## Which of the crystals of four elements has the minimum direct gap we want

Out of 11 crystals of four elements, we look for one with a minimum direct gap of 3.016 eV, within 0.100 eV, and compute the minimum direct gap one candidate at a time with HSE06@PBE in GPAW. We take the crystal structures as relaxed beforehand with PBEsol, and compute everything here on top of them.

The mean atomic mass is known for each crystal, and we list it below:

```
candidate     structure  mean atomic mass (u)
LaAl2BiO6           R32                 49.78
La2YAl3O9          Cmmm                 39.44
BaZr2PbO6          I4mm                 62.30
NaIBr2O2           Cmcm                 56.95
CaMgC2N4           C2/m                 18.05
Nb2Sn2Pb4O13       Imm2                 69.52
InTlBrCl           P4mm                108.64
SiGe2SnO8          Cmm2                 35.00
Zr2InAuO6          Pmm2                 59.02
K3TaNb2O9          P4mm                 41.87
LiSbTeO             R3m                 68.07
```

Among crystals of four elements, a higher mean atomic mass mostly goes with a smaller minimum direct gap, judging by earlier results. That guides our choice here. Our first calculation, for CaMgC2N4, gives a minimum direct gap of 5.577 eV. That lands too high. We choose BaZr2PbO6, which has a higher mean atomic mass of 62.30 u, and get 5.277 eV. Since we're above the target, we try InTlBrCl, with its higher mean atomic mass of 108.64 u. It gives 1.831 eV. That is too low, so we pick a crystal with a lower mean atomic mass: Nb2Sn2Pb4O13, at 69.52 u, which gives 3.116 eV. So Nb2Sn2Pb4O13 is our answer, with 3.116 eV. It takes four runs to get there.